# Effect of share of Ta replaced by V on the lattice parameter a of TaC (rock salt)

The aim is to find the share of Ta replaced by V at which the lattice parameter a of TaC (rock salt) reaches 4.3824 Å, within 0.0200 Å. This is determined by calculations with PBEsol in the unnamed code. Calculations can be carried out only at the following settings: 0, 25, 50, 75 and 100 %.

Starting at 75 %, the calculation gives 4.2219 Å.

With the value too low and the trend unknown, the next run is placed at 25 %, giving 4.3808 Å.

This satisfies the tolerance. In total the search comprised two runs.